Which share of Ca replaced by Mg brings the volume per atom of CaF2 (fluorite) to 12.56 Å³, within 0.20 Å³? Calculations with r2SCAN, carried out in VASP 6.6.1, settle this. The settings open to calculation are 0, 25, 50, 75 and 100 %.

At 0 %, the calculation yields 13.50 Å³.

The opening run sat at one end of the range of settings. Its value is too high. This leaves only the settings on one side. The search continues with 25 %, which yields 12.58 Å³. With this result the target is met within the tolerance. In total the search took two runs.